Task: among 9 point defects in crystals that contain gallium, find one with a substitution energy of 1.61 eV to within 0.08 eV. Candidates are calculated one after another with PET-OMat-S in UPET 0.3.1.

For a start, here is the change in volume per atom of each candidate from earlier calculations.

```
candidate	crystal structure	defect	change in volume (%)
Ga3AlN4	P3m1	Si-doped, cell of 32 atoms	5.6
MnGa4	Im-3m	Sn-doped, cell of 30 atoms	1.4
GaIn3As4	R3m	Al-doped, cell of 32 atoms	-0.2
GaInSbP	R3m	Zn-doped, cell of 28 atoms	-2.7
GaCuSe2	I-42d	Mn-doped, −1.6% biaxial strain in the (001) plane, cell of 32 atoms	1.1
Al3Ga3Sb4As2	Cm	Cd-doped, cell of 24 atoms	1.3
V6GaSi	Pm-3	As-doped, cell of 32 atoms	0.3
Al4GaN5	R3m	Ge-doped, cell of 40 atoms	-0.5
LiGaSe2	Pna2_1	Br-doped, cell of 32 atoms	1.3
```

For point defects in crystals that contain gallium, past results show change in volume per atom and substitution energy mostly rising together: a larger change in volume per atom, a higher substitution energy. That steers the search. The first run is As-doped V6GaSi, giving 0.09 eV. That falls short. Trying a larger change in volume per atom with Sn-doped MnGa4 (1.4 %) gives 0.76 eV. Too low, so we chose Si-doped Ga3AlN4, with a larger change in volume per atom of 5.6 %. It gives 6.92 eV. After three runs, the search ends without a suitable crystal. By the guiding rule and what we've computed, its change in volume per atom should lie between 1.4 % and 5.6 %. No untried candidate does. The best we got was 0.76 eV, for Sn-doped MnGa4.